Finding the pressure at which TaC (rock salt) reaches a given mean nearest-neighbour distance

At which pressure does the mean nearest-neighbour distance of TaC (rock salt) come to 2.207 Å, to within 0.001 Å? We answer this question with LDA calculations in VASP. Calculations are available only at the following settings: 0, 2.5, 5 and 7.5 GPa.

At 0 GPa, the initial run gives 2.212 Å.

We know from physics that pressure usually brings the atoms closer together. With the present value too high, the appropriate next setting is 2.5 GPa, and the calculation there gives 2.207 Å.

The result is within the tolerance, so the target of 2.207 Å is met and no further runs are needed.